# Search over share of F replaced by Cl for a target density in LiF (rock salt)

At which share of F replaced by Cl does the density of LiF (rock salt) come to 2.681 g/cm³, within 0.030 g/cm³? Calculations with PET-OMAD-S in UPET are used to answer this. The available settings were limited to 0, 25, 50, 75 and 100 %.

Starting at 100 %, the calculation gives 2.168 g/cm³. A value below the target came from the very first run, which used an extreme setting. Only the settings on the opposite side are left, and 75 % is tried next, giving 2.183 g/cm³. Since the value moved toward the target without reaching it, the setting is pushed on to 50 %. The result is 2.229 g/cm³.

Further along in the same direction, the run at 25 % gives 2.358 g/cm³. That step was in the right direction yet too small. Going further, to 0 %, gives 2.687 g/cm³. Here the target of 2.681 g/cm³ is met within the tolerance, after five runs in total.